Our goal: tune the share of Sn replaced by Zr until the lattice parameter a of SnO2 (C2/m) comes to 12.994 Å, to within 0.020 Å. Each run is a rigid-ion Morse calculation done in LAMMPS. Keep in mind that runs are possible only at 0, 25, 50, 75 and 100 %, and at no other setting.

First we try 0 %. The result is 12.917 Å.

Since the first run sat at one end of the range and its value was already too low, there is only one direction left to go. So we move to 50 %, which gives 13.007 Å. That is within the tolerance, and the search stops after two runs.